The question here is which of 10 crystals that contain carbon has an elastic constant C33 of 437.7 GPa, within 10.0 GPa. The elastic constant C33 is calculated with MACE-MPA-0 in MACE 0.3.16, one candidate at a time.

For reference, these are the formation energies of the candidates, known from earlier calculations:

| candidate | formation energy (eV/atom) |
|---|---|
| HfTi6C2N5 (R3m) | −1.533 |
| Hf4TaC5 (I4/mmm) | −0.968 |
| NbCrSiC (R3m) | −0.280 |
| Si3GeC2 (I-4m2) | 0.043 |
| In2CN (R-3m) | 0.900 |
| HfTaNb2C3 (R3m) | −0.635 |
| TaNb2CN2 (P-3m1) | −0.853 |
| Fe6Ge2C (P-62m) | −0.004 |
| TaNb3C2N2 (R-3m) | −0.755 |
| HfSiC2 (P6_3mc) | 0.060 |

In earlier results for crystals that contain carbon, the ones with a higher formation energy were mostly the ones whose elastic constant C33 was lower, and that guided the order of the search.

Starting with HfSiC2, the result was 303.8 GPa.

That is too low, so the next candidate has a lower formation energy: HfTaNb2C3, with −0.635 eV/atom. It gave 359.4 GPa.

Since the result is below the target, I moved to a lower formation energy and took Hf4TaC5 (−0.968 eV/atom), which gave 623.8 GPa.

Drawing a straight line through the last two results, the target should lie near a formation energy of −0.734 eV/atom. The closest remaining candidate is TaNb3C2N2 (−0.755 eV/atom), which gave 433.9 GPa.

That matches the target of 437.7 GPa within the tolerance, so this is the crystal I was looking for. It took four runs to find it.